We have 11 crystals of space group P-6m2 and want one whose mean nearest-neighbour distance is 2.36 Å, plus or minus 0.03 Å. One candidate at a time, we calculate it with rSCAN in GPAW 26.7.0.

The table gives the mean atomic mass for each candidate, which we have already.

\begin{tabular}{lr}
\hline
candidate & mean atomic mass (u) \\
\hline
VW2N3 & 76.8 \\
Ta2VN3 & 75.8 \\
Cd2Cu2AsP & 76.3 \\
Mg2Cu2AsP & 46.9 \\
Sr2Au2AsP & 112.5 \\
ScAlN2 & 25.0 \\
Au2SnBi & 180.4 \\
Ba2Cu2AsP & 84.6 \\
Ca2Cu2AsP & 52.2 \\
GaAlN2 & 31.2 \\
AgAu2Sn & 155.1 \\
\hline
\end{tabular}

Among crystals of space group P-6m2, a higher mean atomic mass has mostly gone with a larger mean nearest-neighbour distance in earlier results, so we can use the mean atomic mass as a guide. The first candidate is Ta2VN3, which gives 2.16 Å. Since that's too low, we look for a higher mean atomic mass. For Sr2Au2AsP the mean atomic mass is 112.5 u, and the result is 2.81 Å. Using a straight line through the two latest results, we'd want a mean atomic mass of about 87.1 u. Among those left, Ba2Cu2AsP is nearest at 84.6 u, and its result is 2.77 Å. The value is above the target, so we move to Cd2Cu2AsP, with its lower mean atomic mass of 76.3 u. It gives 2.54 Å. Think of it as an interval on the number line, from 75.8 u to 76.3 u. That's where the mean atomic mass ought to be, given the results and the rule behind the search. Every untried candidate lies outside it. The nearest point we actually reached is Cd2Cu2AsP, at 2.54 Å, so the search ends there.